Search among crystals that contain caesium for a target minimum direct gap

It is to be determined which of 12 crystals that contain caesium reaches a minimum direct gap of 3.3 eV, with a tolerance of 0.2 eV. The calculations are run one candidate at a time in GPAW, with HSE06@PBE. The crystal structures had been relaxed with PBEsol before these calculations.

The candidates are listed with their known mean atomic mass.

| candidate | mean atomic mass (u) |
|---|---|
| CsNb2BiO7 (P4/mmm) | 58.2 |
| CsReS4 (I4_1/amd) | 74.6 |
| CsSrH3 (cubic perovskite) | 44.7 |
| CsRbPtI6 (F-43m) | 130.5 |
| Cs3BiCl6 (Fm-3m) | 82.0 |
| CsSrI3 (Cm) | 120.2 |
| Cs2TaNbO6 (P4/mmm) | 63.6 |
| Cs2LiIrC6N6 (Fm-3m) | 38.8 |
| CsCNO (Pnma) | 43.7 |
| Cs2S (Pnma) | 99.3 |
| Cs2LiBiBr6 (Fm-3m) | 96.1 |
| CsAlMo2O8 (P-3m1) | 40.0 |

Earlier results for crystals that contain caesium show that those with a higher mean atomic mass mostly have a smaller minimum direct gap. This was used to guide the choice of candidates. For CsRbPtI6, the first candidate, a minimum direct gap of 1.1 eV is calculated. Since the value is too low, a lower mean atomic mass is looked for. Cs2LiBiBr6 (96.1 u) is chosen and gives 4.1 eV. Following a straight line through the last two results, a mean atomic mass of about 105.3 u should fit. Cs2S, with 99.3 u, is the nearest remaining and gives 3.3 eV. With this, the sought crystal is found, and no further candidates were calculated.